At which biaxial strain in the (001) plane does the density of InBSb2 (P-4m2) reach 6.00 g/cm³, within 0.01 g/cm³? We answer this with PET-OMAD-S calculations in UPET 0.3.1. In this exercise, calculations are limited to -2, -1, 0, +1 and +2 %.

The calculation at 0 % comes out at 6.08 g/cm³. So far the value is too high. Since stretching a crystal usually lowers its density, the next run uses +2 %, which gives 5.95 g/cm³. From a straight line through the last two points, the target should lie near +1.2 %. The closest setting we can use is +1 %, and there the result is 6.00 g/cm³. We are within the tolerance now, so the search stops here after three runs.